## Finding the thickness of a film with (110) faces that gives InAgSe2 (I-42d) a target band gap

At which thickness of a film with (110) faces does the band gap of InAgSe2 (I-42d) come to 1.99 eV, within 0.04 eV? This is determined here with HSE06 calculations carried out in VASP. The geometries were taken from an earlier relaxation with r2SCAN. Runs can be carried out only at 4.3, 6.4, 8.6 and 10.7 Å, so the answer has to be found among these settings.

The initial run is made at 6.4 Å and gives 2.28 eV.

The value lies above the target. Since one run alone does not indicate the direction to take, a second calculation is done at 8.6 Å, which gives 1.99 eV. The value now agrees with the target of 1.99 eV within the tolerance, and the search is complete after two runs.